Steering Li2S (antifluorite) towards a target electron affinity through the thickness of a film with (111) faces

At what thickness of a film with (111) faces does the electron affinity of Li2S (antifluorite) reach 0.90 eV, to within 0.01 eV? Calculations with HSE06@PBE in GPAW answer the question. The crystal structures had already been relaxed with PBEsol before these calculations were made. The choice is limited, as the calculations can be carried out only at 6.6, 9.9, 13.1 and 16.4 Å.

A first calculation at 6.6 Å comes out at 1.03 eV.

The search began at an extreme setting, and the result came out too high. That leaves settings on one side only. Trying 13.1 Å next gives 0.90 eV.

That is within the tolerance, so the search stops here.